At what biaxial strain in the (0001) plane does CuI (P3m1) reach a strain normal to the plane of -0.40 %, to within 0.09 %? I run MACE-MPA-0+D3(BJ) calculations in MACE to answer that. The available runs cover -2, -1, +1 and +2 %, with nothing in between.

The first run, at +2 %, gives -0.98 %. At this point the result is too low, and a crystal that is stretched in a plane usually gets thinner across it. That points to -1 %, and the run there gives 0.39 %.

Drawing a straight line through the last two results, I expect the target near +0.7 %. I run the nearest available setting, +1 %, and get -0.42 %. This meets the target -0.40 % within the tolerance, so no further runs are needed.